Suppose we need a minimum direct gap of 1.2 eV, within 0.1 eV, and have 10 crystals that contain molybdenum to choose from. Using PBE in GPAW 26.7.0, we calculate the minimum direct gap of one candidate after another. Before these calculations, the structures had been relaxed with a different method, rev-vdW-DF2.

The mean atomic mass of every candidate is already known:

\begin{tabular}{lrr}
\hline
candidate & structure & mean atomic mass (u) \\
\hline
MoSiH4N2 & Amm2 & 20 \\
WMo3Te8 & Pmm2 & 124 \\
WMo3Te6Se2 & P3m1 & 116 \\
Mo4Te5Se3 & Pm & 105 \\
MoO3 & P2\_1/c & 36 \\
WMoTe3S & Pmc2\_1 & 116 \\
MoTeSe & P6\_3mc & 101 \\
WMoO6 & Pmn2\_1 & 47 \\
Mo2SeS3 & Cm & 61 \\
W2Mo2TeSe7 & P3m1 & 103 \\
\hline
\end{tabular}

Earlier results for crystals that contain molybdenum show that those with a higher mean atomic mass mostly have a smaller minimum direct gap. We use this to guide the choice. First comes WMo3Te6Se2: 0.7 eV. This lies below the target. A crystal with a lower mean atomic mass comes next, namely Mo2SeS3 (61 u), and the result is 1.4 eV. Too high. We pick a crystal with a higher mean atomic mass, MoTeSe (101 u), and get 1.2 eV. So this is the crystal we wanted, found after three runs.